I was looking for one among 14 crystals that contain gallium with a maximum zone-centre phonon frequency without LO shift of 331.8 cm⁻¹, to within 20.0 cm⁻¹. Each candidate was calculated in turn in MACE using MACE-MPA-0+D3(BJ). Each candidate's mean atomic mass was known in advance and is given here.

```
candidate   structure  mean atomic mass (u)
Lu2GaInSe6      P-6m2                 100.8
Sc2AlGa2N5       C2/m                  32.6
Al2GaInSb4       Pmm2                  90.7
GaInTe2           R3m                 109.9
Ga5InTe5Se         Cm                  98.4
Al6GaP7            Cm                  32.0
LuGa3O6            Cm                  48.0
Al2Ga2Sb3P         Pm                  73.7
Al2GaInSe6      P-6m2                  71.2
Ga4N3Cl3           Cm                  42.7
GaInSeS         P-6m2                  73.9
Al2GaInSb4      P-42m                  90.7
Y3GaO6             R3                  43.2
Al3Ga5Se8        P3m1                  66.3
```

I relied on a trend seen in earlier results for crystals that contain gallium: a higher mean atomic mass mostly came with a lower maximum zone-centre phonon frequency without LO shift.

I started with Ga5InTe5Se, which gave 248.5 cm⁻¹. Too low, so I moved to a lower mean atomic mass and tried Al2GaInSb4 (Pmm2), whose mean atomic mass is 90.7 u. The result was 296.6 cm⁻¹. Since the value was too low, I went for GaInSeS, with a lower mean atomic mass of 73.9 u. It came out at 302.0 cm⁻¹. The result was below the target, so the next candidate needed a lower mean atomic mass. I chose Al2GaInSe6 (71.2 u), which gave 319.4 cm⁻¹. Since that was close enough to 331.8 cm⁻¹, this crystal was the one sought.